Adjusting the pressure to set the Fermi velocity of Ir (fcc)

To determine at which pressure the Fermi velocity of Ir (fcc) comes to 7.82 ×10⁵ m/s (within 0.01 ×10⁵ m/s), we performed a series of rev-vdW-DF2 calculations with VASP. Runs can be carried out only at 0, 2.5, 5 and 10 GPa, with no intermediate settings.

The search starts at 2.5 GPa with a result of 7.75 ×10⁵ m/s. This is too low, and since a single run does not show which direction to take, a second run was made at 0 GPa, giving 7.68 ×10⁵ m/s. According to a linear estimate from the last two runs, the target is reached at about 5.0 GPa. At 5 GPa, the closest available setting, we find 7.82 ×10⁵ m/s. The run at 5 GPa gives 7.82 ×10⁵ m/s and thus meets the target, which completes the search after three runs.